Which of these 13 crystals of four elements has a formation energy of −2.767 eV/atom, within 0.100 eV/atom? We'll check them one by one, using PBE in VASP.

We don't have to calculate the mean atomic mass. It's already known for every candidate:

| candidate | mean atomic mass (u) |
|---|---|
| NaLiTaO2 (P3m1) | 49 |
| ScAl5WO12 (P1) | 29 |
| Al4GaBAs6 (Cm) | 53 |
| Mg2Zn2SnO5 (R3m) | 38 |
| GePbAsN (P3m1) | 92 |
| Si4Ge5Sn2C (Cm) | 60 |
| AlInCdTe4 (I-4) | 109 |
| CsAlSO (Imma) | 52 |
| ErInCo2Ni3 (Pnma) | 82 |
| Li3Cd3Ag6Sn4 (Cm) | 93 |
| V8MnAlAu2 (Pmmm) | 74 |
| In2BAs2N (P3m1) | 67 |
| MgSi2SnO7 (C2) | 28 |

In crystals of four elements, earlier results link the two. A higher mean atomic mass mostly means a higher formation energy. We let that steer the choice.

Let's begin with CsAlSO. We get −1.872 eV/atom. The value is too high, so we move to a lower mean atomic mass. We take ScAl5WO12 (29 u) and get −2.796 eV/atom. So this is the crystal we were looking for.